# GaIn2As2P (Cm): finding the strain along [001] under uniaxial stress that gives a chosen mean nearest-neighbour distance

The question is which strain along [001] under uniaxial stress gives GaIn2As2P (Cm) a mean nearest-neighbour distance of 2.5171 Å, to within 0.0005 Å. I answered it with MACE-MPA-0 calculations in MACE. Runs are only available at -1, -0.5, 0, +0.5 and +1 %.

A first run at -0.5 % gives 2.5123 Å.

The value is too low, and since stretching a crystal usually moves its atoms apart, the next run uses +0.5 %. It gives 2.5171 Å.

This is within the tolerance, and the search is done.